The aim is to find which of 11 crystals that contain bismuth has a volume per atom of 10.28 Å³, to within 0.80 Å³. The volume per atom is calculated for one candidate at a time with r2SCAN+SOC in the unnamed plane-wave code. Each candidate's mean atomic mass is available beforehand and is given in the table.

```
candidate          structure  mean atomic mass (u)
LiIn2BiSe2             I-4m2                100.58
TaNbBi2                   Cm                172.95
Sr3BiN                 Pm-3m                 97.17
RbBiO2                  R-3m                 81.61
La4BiSb3               Pm-3m                141.24
AlBiO3      cubic perovskite                 56.79
BiO2                    C2/c                 80.33
KTi2BiO6               Fm-3m                 43.98
KZr2BiO6               Fm-3m                 52.65
Li7BiO6                   R3                 25.25
In2AuBiSe2             I-4m2                132.26
```

Candidates are picked using a trend seen in earlier results for crystals that contain bismuth, where a higher mean atomic mass mostly goes with a larger volume per atom.

RbBiO2 is tried first and gives 18.62 Å³. As the result is too high, the search moves to a lower mean atomic mass, choosing KTi2BiO6 (43.98 u). This gives 11.81 Å³. A linear estimate from the last two results points to a mean atomic mass of roughly 35.53 u. The closest remaining candidate is Li7BiO6, at 25.25 u, which gives 9.77 Å³. With this result the crystal sought has been found, and the search ends.